Finding the strain along [1-100] under uniaxial stress at which Ti (hcp) reaches a target mean nearest-neighbour distance

We want a mean nearest-neighbour distance of 2.837 Å for Ti (hcp), within 0.001 Å. The setting to change is the strain along [1-100] under uniaxial stress. All runs are PET-OMAD-S calculations in UPET 0.3.1. Only a fixed set of settings can be used. These are 0, +0.5, +1 and +1.5 %.

The first setting is 0 %. It gives 2.840 Å. We started at an extreme setting. The value there is too high. This leaves settings on one side only. Next comes +1 %, with a result of 2.825 Å. The target lies between the results at 0 % and +1 %. So we try +0.5 %, which lies between them. It gives 2.837 Å. The result lies within the tolerance of the target value. We stop.